### Which of the crystals that contain cadmium has the maximum zone-centre phonon frequency without LO shift I need

Goal: find which of 16 crystals that contain cadmium comes to a maximum zone-centre phonon frequency without LO shift of 449.9 cm⁻¹, within 10.0 cm⁻¹. I ran Stillinger-Weber in LAMMPS 22 Jul 2025, one candidate after another. From earlier calculations I have the mean nearest-neighbour distance for every candidate:

```
candidate    structure  mean nearest-neighbour distance (Å)
ZnCd2HgTe4          Pm                                2.724
Zn2Cd2SeS3        Pmm2                                2.423
Cd4HgTe5          P3m1                                2.803
Cd2Hg2SeS3        Pmm2                                2.545
CdHgS2           P-4m2                                2.530
Zn3CdTe3Se        P3m1                                2.617
Cd8Te7Se          Pmm2                                2.758
CdZnS2           P-4m2                                2.402
Zn2Cd2Te3Se        R3m                                2.641
ZnCd4Te3Se2        R3m                                2.642
Zn2Cd3HgTe6         Cm                                2.708
ZnCd3Te2Se2       P3m1                                2.635
CdHg2Te3            Cm                                2.798
Zn2CdHg2Te5       Imm2                                2.724
Zn4CdTe4Se        Imm2                                2.588
ZnCd4Se2S3        Imm2                                2.484
```

In earlier results for crystals that contain cadmium, the maximum zone-centre phonon frequency without LO shift is mostly lower when the mean nearest-neighbour distance is larger. This trend guides the choice.

I started with Cd4HgTe5, which gives 203.6 cm⁻¹. To bring the value up I chose CdZnS2, with a smaller mean nearest-neighbour distance (2.402 Å). It gives 449.9 cm⁻¹. This crystal is the match, and the search is finished after two runs.